**Finding the pressure that gives GaSb (zinc blende) a chosen change in volume per atom**

We want the pressure at which GaSb (zinc blende) has a change in volume per atom of -1.776 %. A deviation of up to 0.200 % is acceptable. The calculations use LDA in ABINIT. Runs are available only at 1, 2, 3 and 4 GPa.

We begin at 4 GPa. The result is -5.934 %. The search starts at the edge of the range of settings. That first value is already too low. So every remaining candidate lies on one side. Next comes 3 GPa. The result is -4.621 %. Fitting a straight line to the last two runs gives about 0.8 GPa. So the next run is at 1 GPa. It gives -1.653 %. The result is close enough to -1.776 %. The search is complete after three runs.